### Screening of crystals of three elements by volume per atom

A crystal with a volume per atom of 20.011 Å³, to within 0.400 Å³, is to be found among 15 crystals of three elements. Each candidate is calculated in turn with SevenNet-l3i5+D3(BJ) in SevenNet 0.13.0. Below, the mean atomic mass, already known for every candidate, is listed.

```
candidate,mean atomic mass (u)
KNbO3 (R3m),36.00
CaMg2N2 (P-3m1),23.34
Ga3InO6 (R3),42.00
WMoSe4 (P-6m2),99.28
GaCuO2 (P6_3/mmc),41.32
Na3V6N11 (P4bm),26.43
GaIn3N4 (P3m1),58.78
SiSbS3 (R-3),49.20
ScAl5N6 (R3),21.99
Y2TeO2 (I4/mmm),67.48
CdH6C2 (P2_1/c),15.83
LiNbO3 (P4mm),29.57
AlBiO4 (P3_221),49.99
LiTaO3 (P4/mbm),47.18
Ge2Bi2O7 (Fd-3m),61.38
```

A trend known from earlier results for crystals of three elements was used: a higher mean atomic mass mostly goes with a larger volume per atom. For the first candidate, Y2TeO2, a value of 18.924 Å³ is found. With the result too low, WMoSe4 is taken next, as its mean atomic mass of 99.28 u is higher. It gives 20.013 Å³. The target 20.011 Å³ is thereby met, so this crystal was taken as the one looked for.